This section describes a search for the biaxial strain in the (0001) plane that brings the volume per atom of TaMoS4 (P-6m2) to 17.910 Å³, with a tolerance of 0.030 Å³. All runs use PBE+D3(BJ) in the unnamed code. Runs are restricted to the settings -1, -0.5, 0, +0.5 and +1 %.

The first run is made at +0.5 % and gives 18.220 Å³. So far the result is too high. It is known that stretching a crystal usually gives it more volume. The search is therefore moved to 0 %, and 18.060 Å³ is obtained. From a linear estimate based on the last two results, the target is expected near -0.47 %. The closest setting that can be used is -0.5 %, where 17.902 Å³ is obtained. With this result inside the tolerance, the search is complete after three runs.

The runs described in this section are collected below in the sequence in which they were made.

| strain (%) | volume per atom (Å³) |
|---|---|
| 0.5 | 18.220 |
| 0 | 18.060 |
| -0.5 | 17.902 |